**Choosing the biaxial strain in the (001) plane that gives Zn2SO4 (P2/c) a wanted strain normal to the plane**

We look for the biaxial strain in the (001) plane at which Zn2SO4 (P2/c) has a strain normal to the plane of 1.1 %. A deviation of up to 0.2 % is accepted. The calculations use MACE-MPA-0+D3(BJ) in MACE 0.3.16. Calculations are available only at -1.5, -0.75, +0.75 and +1.5 %.

We begin with a run at -1.5 %. This gives 1.4 %. The current value is too high. From physics, a crystal that is stretched in a plane usually gets thinner across it. The search therefore moves to +0.75 %. This run gives -0.6 %. One result is above the target and one below, at -1.5 % and +0.75 %. The next run uses -0.75 %, a setting between them. The result is 0.6 %. No available setting meets the target. The results for -1.5 % and -0.75 % lie on either side of 1.1 %. Both miss the tolerance. The closest is -1.5 %, which gives 1.4 %. Straight-line interpolation puts the target at about -1.22 %.